Task: find which of 12 crystals that contain carbon has a mean nearest-neighbour distance of 2.40 Å, within 0.03 Å. The mean nearest-neighbour distance is calculated for one candidate at a time with rev-vdW-DF2 in CP2K 2026.2.

The following table gives the mean atomic mass of every candidate, known in advance.

```
candidate           mean atomic mass (u)
ZrHf4CN4 (Imm2)                       87
CO2 (P4_12_12)                        15
HfTa2C3 (I4/mmm)                      96
Nb4Ge3Pb4C5 (P3m1)                    92
CuCSN (R3m)                           30
GePb4C3 (Amm2)                       117
Zr2TiC3 (P-3m1)                       44
GeSn4C3 (Amm2)                        73
GeSn5C4 (P3m1)                        71
GeSiC2 (P-6m2)                        31
TiTaC2 (Pmmn)                         63
AlBSeC (P3m1)                         32
```

The choice is guided by earlier results for crystals that contain carbon: a higher mean atomic mass there mostly comes with a larger mean nearest-neighbour distance.

The first candidate is AlBSeC, with a mean nearest-neighbour distance of 2.07 Å.

Too low. A candidate with a higher mean atomic mass is next, TiTaC2 (63 u), which gives 2.18 Å.

To raise the result, ZrHf4CN4 is tried, with a higher mean atomic mass of 87 u. It gives 2.25 Å.

The result lies below the target, so the search moves to a higher mean atomic mass. HfTa2C3, at 96 u, gives 2.23 Å.

Against the rule of thumb, HfTa2C3 moved the result away from the target. Mean atomic mass alone does not decide, and the search goes on. Next, with a higher mean atomic mass: GePb4C3 (117 u), giving 2.41 Å.

This is the crystal being looked for. The search ends after five runs.